For Co2P (Pnma), the share of P replaced by As is varied until the volume per atom comes to 11.039 Å³ within 0.060 Å³. Runs use UPET 0.3.1 with PET-OMat-S. Calculations can be run at 0, 25, 75 and 100 % and at no other settings.

The first run, at 0 %, gives 10.706 Å³.

The value from the first run, made at an end of the range, is too low. The settings left all lie on one side. The next run uses 25 % and yields 11.065 Å³. With this result inside the tolerance, the search for 11.039 Å³ is complete.